### Finding the thickness of a film with (110) faces at which Nb (bcc) reaches a target surface energy

The surface energy of Nb (bcc) is to reach 2.161 J/m², within 0.005 J/m², by a suitable choice of thickness of a film with (110) faces. Calculations with MEAM in LAMMPS find it. The search is restricted to 4.6, 9.3, 13.9 and 18.5 Å, since no other settings can be run.

Start at 18.5 Å: the result is 2.267 J/m². Too high already at the end setting: this leaves only the settings on one side. Trying 9.3 Å next gives 2.253 J/m². The last step pointed the right way but stopped short. At 4.6 Å, further on, the result is 2.158 J/m². The result meets the target 2.161 J/m² within the tolerance, so no further run is needed.